Finding the pressure that gives BAs (zinc blende) a chosen mean nearest-neighbour distance

At which pressure does the mean nearest-neighbour distance of BAs (zinc blende) reach 2.0527 Å, within 0.0020 Å? PBEsol calculations in Quantum ESPRESSO answer this. Runs are possible at 0, 2.5, 5 and 10 GPa, and at no other setting.

At 0 GPa, the first calculation yields 2.0648 Å. We know that pressure usually brings the atoms closer together. With the current value too high, this points to 2.5 GPa, which yields 2.0530 Å. This matches the target 2.0527 Å within the tolerance, so no further run is needed. The search uses two runs.